The formation energy should be -2.49 eV/atom, within 0.10 eV/atom. Candidates: 10 crystals that contain barium, calculated in turn with PBE in VASP. Each candidate's volume per atom is already known from earlier calculations, as listed below.

| candidate | structure | volume per atom (Å³) |
|---|---|---|
| Ba2ZrTiSe6 | Pmm2 | 28.1 |
| BaSrHfTiO6 | Pmm2 | 13.7 |
| Ba3MnSb3 | Cmce | 39.0 |
| BaNb2V2O11 | R-3m | 16.2 |
| Ba2NaReO6 | Fm-3m | 14.8 |
| BaSrHfTiO6 | I-4 | 13.5 |
| BaZn2Ga2 | P4/nmm | 22.7 |
| BaSrHfSnO6 | P4/n | 14.3 |
| Ba2ScTaO6 | P4/mmm | 14.4 |
| BaZrAl2O6 | P4/mmm | 10.7 |

Earlier results for crystals that contain barium show that those with a larger volume per atom mostly have a higher formation energy. This guides the choice of the next candidate.

1. First candidate: BaSrHfSnO6, formation energy -2.82 eV/atom.
2. Too low. BaNb2V2O11, whose volume per atom is 16.2 Å³, is larger in volume per atom and gives -2.71 eV/atom.
3. A straight line through the last two results puts the target at a volume per atom of about 20.0 Å³. Nearest remaining: BaZn2Ga2 (22.7 Å³), which gives -0.33 eV/atom.

After three runs, no crystal was found. The search rule and the results point to a volume per atom from 16.2 Å³ to 22.7 Å³. No remaining candidate lies in that window. Closest so far: BaNb2V2O11, with -2.71 eV/atom.